Our question: which of 13 crystals that contain molybdenum has a Drude plasma energy of 5.15 eV, within 0.20 eV? We calculate the Drude plasma energy for one candidate at a time, with PBEsol in the unnamed plane-wave code.

From earlier calculations, we have the following values of Fermi velocity.

```
candidate	structure	mean Fermi velocity (×10⁵ m/s)
TiMo3	Fm-3m	5.731
IrRuWMo	Pmmm	6.148
AlCuWMo	F-43m	5.137
TiTaMo2	Cmm2	3.785
MoGeC2	R3m	3.310
CoCuRhMo	I-4m2	3.025
Nb2RuMo	P4/mmm	4.039
TiMoGe	P3m1	2.778
Mo2SbP	P-6m2	4.721
WMoGe	P3m1	3.026
NbMo	P2_1/m	6.552
HfMoSi	P3m1	4.200
GaMo2C	R3m	4.604
```

In earlier results for crystals that contain molybdenum, Fermi velocity and Drude plasma energy mostly rise together. So we pick candidates by their Fermi velocity.

We start with TiMo3. The result is 7.53 eV.

Since the value exceeds the target, the next candidate should have a lower Fermi velocity. This is Nb2RuMo, at 4.039 ×10⁵ m/s, which yields 4.39 eV.

A linear estimate gives a Fermi velocity of about 4.449 ×10⁵ m/s. We choose GaMo2C, whose Fermi velocity of 4.604 ×10⁵ m/s is the closest remaining. The calculation gives 5.10 eV.

That is our crystal. In total we made three runs.